The density of TiRu (CsCl type) is to reach 8.547 g/cm³, within 0.020 g/cm³, by a suitable choice of pressure. Calculations with PBE in ABINIT find it. The available settings are limited to 0, 3, 6 and 9 GPa.

We begin at 0 GPa and obtain 8.442 g/cm³. So far the result is too low, and pressure raises the density. This points to 3 GPa, which gives 8.558 g/cm³. This lies within the tolerance, so the search ends after two runs. An interpolation between the runs gives about 2.72 GPa for exactly 8.547 g/cm³.